Target: a maximum zone-centre phonon frequency without LO shift of 304.78 cm⁻¹, within 20.00 cm⁻¹. Candidates: 14 crystals of four elements. Method: PET-OMAD-S in UPET 0.3.1, one candidate at a time.

The following table gives the known mean nearest-neighbour distance of the candidates. All values are from earlier calculations.

| candidate | mean nearest-neighbour distance (Å) |
|---|---|
| Y4Sb2AsP (P2/m) | 2.8971 |
| Ta5NbC3N3 (Amm2) | 2.1018 |
| Ti3VWC5 (R3m) | 2.1225 |
| InB2SbP2 (P3m1) | 2.1463 |
| Cu4BN2Cl (P4/mmm) | 1.8603 |
| ZnCdHgS3 (Imm2) | 2.4318 |
| Ba2TaBiO6 (I4/m) | 2.1782 |
| GaInAg2Te4 (Fmm2) | 2.6972 |
| LuYIr6B4 (P6/mmm) | 2.3564 |
| Ta2NbMoC4 (Cm) | 2.1817 |
| Y3Sc2InSb6 (P3m1) | 2.9787 |
| Zr3Hf3Al6C10 (P-3m1) | 2.1291 |
| Ga5InAs4N2 (Pm) | 2.1956 |
| Sc3In2BN6 (P3m1) | 2.1748 |

The choice follows a trend seen in earlier results for crystals of four elements. When the mean nearest-neighbour distance is larger, the maximum zone-centre phonon frequency without LO shift is mostly lower.

The first candidate is InB2SbP2. Its maximum zone-centre phonon frequency without LO shift comes out as 713.33 cm⁻¹. The result is above the target. Next is GaInAg2Te4, whose mean nearest-neighbour distance is larger, at 2.6972 Å. It gives 203.66 cm⁻¹. The result is below the target. Next is ZnCdHgS3, whose mean nearest-neighbour distance is smaller, at 2.4318 Å. It gives 295.48 cm⁻¹. This crystal meets the target of 304.78 cm⁻¹. The search ends here.